Target: a lattice parameter a of 6.319 Å ± 0.004 Å for ZrPt3Se8 (P2/m). Setting varied: pressure. Method: PBE+D3(BJ) in VASP 6.6.1. Runs are available only at 0, 2, 4 and 6 GPa.

Run 1 at 0 GPa: 6.371 Å.

The result so far is too high. Since pressure usually shortens the lattice parameters, the next run uses 4 GPa, which gives 6.317 Å. This is within the tolerance, and the search ends.